Which of these 13 crystals of space group P2_13 reaches a volume per atom of 12.01 Å³ within 0.50 Å³? Running them in turn with PET-OMAD-S in UPET.

Mean atomic mass is already known for every candidate. Listed below.

\begin{tabular}{lr}
\hline
candidate & mean atomic mass (u) \\
\hline
IrSbSe & 131 \\
BaPtSi & 120 \\
NiAsSe & 71 \\
AlNi & 43 \\
CrSi & 40 \\
OsSi & 109 \\
MoGe & 84 \\
PtBiSe & 161 \\
MgPt & 110 \\
RuGe & 87 \\
BaPtGe & 135 \\
AlPd & 67 \\
NiBiSe & 116 \\
\hline
\end{tabular}

Earlier results on crystals of space group P2_13: mean atomic mass and volume per atom mostly rise together. A higher mean atomic mass usually means a larger volume per atom. This guides which candidate to try.

Began with NiBiSe, which gives 19.37 Å³. Over target, so lower mean atomic mass next. Candidate AlPd, mean atomic mass 67 u. Result: 14.24 Å³. Linear estimate for mean atomic mass: 46 u. AlNi is closest among those left, with 43 u. Value 12.00 Å³. That matches the target of 12.01 Å³. This is the crystal we looked for.